The task is to identify which of 12 crystals that contain tantalum has a bulk modulus of 281 GPa within 7 GPa. Candidates are calculated one after another with PET-OMat-S, using UPET 0.3.1. The candidates are listed below together with their mean nearest-neighbour distance, taken from earlier calculations.

```
candidate   structure  mean nearest-neighbour distance (Å)
Ta3Te5Se           Cm                               2.7232
TaAl2Pt        I4/mmm                               2.8213
TaNbSi2        P4/mmm                               2.5812
Zr3Ta2CN4        Amm2                               2.2675
TaNbRh6        P4/mmm                               2.7516
TaNbRu6        P4/mmm                               2.7564
TaNbC            P3m1                               2.1942
TaNb2VN4         Pmm2                               2.1805
TaPd3      Cu3Au type                               2.8102
TaVCN             P-6                               2.0355
TaW2MoCN3        P3m1                               2.1816
TaNbVC3          P3m1                               2.1723
```

Candidates were chosen with reference to earlier results for crystals that contain tantalum, which show that a larger mean nearest-neighbour distance mostly goes with a lower bulk modulus.

The calculation for TaNbSi2, chosen as the first candidate, gives 145 GPa. With the result below the target, TaVCN is selected next for its smaller mean nearest-neighbour distance of 2.0355 Å. This yields 278 GPa. This crystal is thus the one sought, and no further candidates were calculated. In total, two runs were made.